### Matching a wanted density among crystals of space group R3m that contain chlorine

The goal is a crystal with a density of 3.741 g/cm³, within 0.040 g/cm³, from a pool of 11 crystals of space group R3m that contain chlorine. Calculations with PBE, run in the unnamed code, check the candidates one by one.

What is known in advance is the mean atomic mass of each candidate, given in the following table.

\begin{tabular}{lr}
\hline
candidate & mean atomic mass (u) \\
\hline
SrCaNCl & 44.3 \\
Cs2PtBr3Cl3 & 89.7 \\
BaCaNCl & 56.7 \\
CsKPtBr3Cl3 & 79.2 \\
Cu3TeS3Cl & 56.2 \\
CsTlPtBr3Cl3 & 97.6 \\
NaHClF & 19.6 \\
Cs2InTlCl6 & 79.8 \\
CsRbPtBr3Cl3 & 84.4 \\
Rb2PtBr3Cl3 & 79.1 \\
BaSrCa2N2Cl2 & 50.5 \\
\hline
\end{tabular}

The search is guided by earlier results for crystals of space group R3m that contain chlorine, in which a higher mean atomic mass usually came with a higher density.

We begin with Cs2PtBr3Cl3. Its density comes out as 4.199 g/cm³.

That is too high, so the next candidate should have a lower mean atomic mass: Rb2PtBr3Cl3, at 79.1 u. It gives 4.061 g/cm³.

If the last two results are joined by a straight line, the target falls at a mean atomic mass of roughly 54.5 u. Of the remaining crystals, Cu3TeS3Cl (56.2 u) is nearest, and it yields 4.530 g/cm³.

The value for Cu3TeS3Cl moves the wrong way, showing that more than mean atomic mass matters. The search carries on. Since the result is too high, the search turns to SrCaNCl, whose mean atomic mass is lower at 44.3 u. Its result is 3.446 g/cm³.

A straight line through the last two results puts the target at a mean atomic mass of about 47.5 u. Of the crystals left, BaSrCa2N2Cl2 comes nearest, at 50.5 u, and gives 3.755 g/cm³.

The value lies within the tolerance, which makes this crystal the answer to the search.